This search looks for the biaxial strain in the (111) plane giving BN (zinc blende) a density of 3.46 g/cm³, with a tolerance of 0.01 g/cm³. Each run is an r2SCAN calculation in VASP 6.6.1. Only -1, -0.5, 0, +0.5 and +1 % are on offer as run settings.

A first calculation at +1 % comes out at 3.43 g/cm³.

Current result too low. Physically, stretching a crystal usually lowers its density. That points towards +0.5 %, which returns 3.46 g/cm³. That is within the tolerance of the target, so the search stops here after two runs.